Which of 14 films with (100) faces that contain silicon has a work function of 5.0 eV, within 0.1 eV? To answer this, the candidates are calculated one at a time with PBEsol in GPAW.

Below, the mean nearest-neighbour distance of each candidate is given. All values stem from earlier calculations.

```json
[
  {"candidate": "NiSi(100)", "crystal structure": "Pnma", "film": "7.7 Å", "mean nearest-neighbour distance (Å)": 2.2652},
  {"candidate": "Si3Ge2C(100)", "crystal structure": "I-4m2", "film": "9.1 Å", "mean nearest-neighbour distance (Å)": 2.1456},
  {"candidate": "TaSiAs(100)", "crystal structure": "P4/nmm", "film": "3.5 Å", "mean nearest-neighbour distance (Å)": 2.4682},
  {"candidate": "TiMoSi2Ge2(100)", "crystal structure": "C2", "film": "6.3 Å", "mean nearest-neighbour distance (Å)": 2.5439},
  {"candidate": "CoNiSiGe(100)", "crystal structure": "P2_1", "film": "13.5 Å", "mean nearest-neighbour distance (Å)": 2.3210},
  {"candidate": "NaAlSi(100)", "crystal structure": "P4/nmm", "film": "6.2 Å", "mean nearest-neighbour distance (Å)": 2.7058},
  {"candidate": "W2MoSi6(100)", "crystal structure": "C2/m", "film": "15.7 Å", "mean nearest-neighbour distance (Å)": 2.5649},
  {"candidate": "Ba3Al2Si2(100)", "crystal structure": "Immm", "film": "4.3 Å", "mean nearest-neighbour distance (Å)": 2.8042},
  {"candidate": "YMnSi(100)", "crystal structure": "P4/nmm", "film": "7.7 Å", "mean nearest-neighbour distance (Å)": 2.4840},
  {"candidate": "BaPtSi3(100)", "crystal structure": "I4mm", "film": "8.8 Å", "mean nearest-neighbour distance (Å)": 2.6009},
  {"candidate": "MoSiGe(100)", "crystal structure": "I4mm", "film": "4.9 Å", "mean nearest-neighbour distance (Å)": 2.5830},
  {"candidate": "CeCu2Si2(100)", "crystal structure": "I4/mmm", "film": "6.0 Å", "mean nearest-neighbour distance (Å)": 2.4813},
  {"candidate": "Zr5Ga9Si6(100)", "crystal structure": "–", "film": "10 Å, Si at the surface", "mean nearest-neighbour distance (Å)": 2.6789},
  {"candidate": "TaWSi4(100)", "crystal structure": "C2/m", "film": "16.0 Å", "mean nearest-neighbour distance (Å)": 2.5890}
]
```

Among films with (100) faces that contain silicon, the mean nearest-neighbour distance and the work function mostly move in opposite directions. So a larger mean nearest-neighbour distance points to a smaller work function. This guides the next choice.

The search begins with CoNiSiGe(100), which gives 4.7 eV. This lies below the target. A crystal with a smaller mean nearest-neighbour distance is tried next: NiSi(100), at 2.2652 Å. The result is 4.9 eV. This is the crystal that was looked for. The search ends here.